# Searching films with (010) faces for a given ionisation energy

Which of these 14 films with (010) faces has an ionisation energy of 5.65 eV, within 0.07 eV? Each candidate is calculated in turn, with PBE in VASP.

The table lists the mean nearest-neighbour distance of each candidate. The values come from earlier calculations.

```
candidate	crystal structure	film	mean nearest-neighbour distance (Å)
AlGa2Sb2As(010)	–	9 Å, As at the surface	2.58
AlAuC2N4(010)	C2/m	7.9 Å	1.42
Sb4Te5Se(010)	Cm	6.3 Å	2.79
Al2GaIn2P5(010)	Cm	8.0 Å	2.40
Ga3AsP2(010)	Imm2	17.8 Å	2.39
Ga2InSb3(010)	Imm2	6.7 Å	2.72
SiO2(010)	–	9 Å, O at the surface	1.58
Zn3HgS4(010)	Cm	5.9 Å	2.33
Ge2SiN4(010)	P2_1/m	6.1 Å	1.73
GaCuSeS(010)	Cc	11.7 Å	2.31
GeSnN2(010)	Ima2	3.9 Å	1.88
NaNO2(010)	Imm2	5.5 Å	1.54
YSc2N3(010)	Immm	9.4 Å	2.24
ZnGeN2(010)	Pna2_1	9.7 Å	1.88
```

Earlier data on films with (010) faces help here. Those with a larger mean nearest-neighbour distance tend to have a lower ionisation energy. So the mean nearest-neighbour distance points to the next candidate.

For YSc2N3(010), the first candidate, the calculation gives 3.32 eV. The last result is too low. So a crystal with a smaller mean nearest-neighbour distance is next: AlAuC2N4(010), with 1.42 Å. It gives 5.66 eV. The result is within the tolerance. The search ends with this crystal.